Using PBE in GPAW 26.7.0, candidates from 14 crystals that contain aluminium are calculated one after another to find a minimum direct gap of 1.091 eV, within 0.200 eV. The table below lists the volume per atom for each candidate, taken from earlier calculations.

\begin{tabular}{lrr}
\hline
candidate & structure & volume per atom (Å³) \\
\hline
YAlO3 & Pnma & 10.46 \\
CsAlH4 & Cmc2\_1 & 16.95 \\
AlCuO2 & R-3m & 10.35 \\
AlAuAsBr & R3m & 26.87 \\
AlBSbAs & R3m & 21.11 \\
AlIn2P3 & I-4m2 & 24.33 \\
AlB3N4 & P3m1 & 7.11 \\
Al3In2Sb5 & R3m & 32.33 \\
AlGa5As4P2 & R3 & 22.97 \\
NbAlFe2 & Heusler & 12.96 \\
Al2Ga2SbAs3 & P-4m2 & 25.35 \\
Al2InN3 & Cmc2\_1 & 12.19 \\
Al2GaSb2As & Imm2 & 27.84 \\
AlTlCl4 & I4/mcm & 26.97 \\
\hline
\end{tabular}

In earlier results for crystals that contain aluminium, the minimum direct gap is mostly smaller where the volume per atom is larger. This is used to choose the next candidate.

Starting with AlGa5As4P2, the calculation gives 0.678 eV.

Too low. Next comes AlBSbAs, whose volume per atom is smaller, at 21.11 Å³, and its result is 1.077 eV.

Thus the crystal being looked for is found after two runs.